# Finding the biaxial strain in the (001) plane that gives MgSc4ZnSe8 (F-43m) a target density

Target: a density of 4.512 g/cm³ for MgSc4ZnSe8 (F-43m), within 0.007 g/cm³. I vary the biaxial strain in the (001) plane and calculate with PBEsol, using VASP 6.6.1. Runs are possible at -3, -2, -1 and 0 % only.

I start at 0 %. It gives 4.493 g/cm³. So far the result is too low. I know that stretching a crystal usually lowers its density. That points to −1 %, and there I got 4.526 g/cm³. There is no setting to report. The target sits between the results for the adjacent settings −1 % and 0 %, and neither is close enough. Of the two, −1 % is closer (4.526 g/cm³). On a straight line between them, 4.512 g/cm³ corresponds to about −0.6 %.